# BaSrSeO (P4/mmm): choosing the pressure to obtain a given lattice parameter a

We seek the pressure at which BaSrSeO (P4/mmm) attains a lattice parameter a of 4.0922 Å, within 0.0060 Å, using PBEsol calculations in GPAW 26.7.0. Calculations are, however, available only at 0, 2, 4 and 6 GPa, so the answer must be drawn from these settings alone.

The first run, at 0 GPa, gives 4.1329 Å. Because pressure usually shortens the lattice parameters, a value that is too high indicates which side of the range to explore. The next run, at 4 GPa, yields 4.0518 Å. On a linear estimate, the target should be met at approximately 2.0 GPa. The closest setting on offer is 2 GPa, and there the result is 4.0897 Å. With the target met to within the tolerance, nothing further is required.